### Mean nearest-neighbour distance of Li2CN2 (I4/mmm) as a function of biaxial strain in the (001) plane

We seek the biaxial strain in the (001) plane at which Li2CN2 (I4/mmm) has a mean nearest-neighbour distance of 1.5705 Å, to within 0.0010 Å. The mean nearest-neighbour distance is calculated with PBEsol using ABINIT 10.8.3. Consider only -3, -1.5, 0, +1.5 and +3 %, since runs at any other setting are not possible here.

At 0 %, the calculation yields 1.5636 Å. The current result is too low. It is known that stretching a crystal usually moves its atoms apart. The search therefore moves to +1.5 %, which gives 1.5700 Å. Result: +1.5 %, with 1.5700 Å, which is within tolerance of the target 1.5705 Å.